**Screening crystals that contain sodium for a target band gap**

I looked for a band gap of 3.90 eV, within 0.20 eV, among 11 crystals that contain sodium. Each candidate was calculated in turn, using PBEsol in GPAW. The structures were relaxed with PBE before these calculations.

The mean atomic mass is already known for every candidate. Here it is:

```
candidate     structure  mean atomic mass (u)
NaSi           I4_1/acd                    26
Na4Au2SbAs         Amm2                    85
Na2HgO2          I4/mmm                    56
Na2CO3             C2/m                    18
NaLi2HfCuSe4      P-42m                    66
NaSc3HgSb4        P-43m                    94
NaInO2             R-3m                    42
RbNaMg2F6        P4/mmm                    27
Na8InHg3Pb4       P-6m2                   108
NaLiMn2Se4           Pm                    57
KNaBi2O6             R3                    58
```

Earlier results for crystals that contain sodium show that those with a higher mean atomic mass mostly have a smaller band gap. I used that to pick the next candidate.

First up was NaSi. The result was 0.80 eV.

The value was too low, so the next candidate needed a lower mean atomic mass. Na2CO3 has 18 u. Its result was 3.76 eV.

This one fits, so I stopped here.